**Adjusting biaxial strain in the (11-20) plane to reach a chosen density in Al4C3 (R-3m)**

Using SevenNet with SevenNet-l3i5, the search determines the biaxial strain in the (11-20) plane at which the density of Al4C3 (R-3m) equals 2.79 g/cm³, within a tolerance of 0.01 g/cm³. No runs can be made between the listed settings, which are 0, +1.2, +2.4 and +3.6 %.

The search begins at 0 %, where the calculation gives 2.93 g/cm³. It is known that stretching a crystal usually lowers its density. With the value so far too high, the workflow continues on the side this indicates and calculates +1.2 %, which yields 2.88 g/cm³.

Following a straight line through the previous two runs, the target should lie near +3.4 %. The nearest setting that can be used is +3.6 %, and it yields 2.79 g/cm³. This result lies within the tolerance around the target of 2.79 g/cm³, so the search stops here after three runs.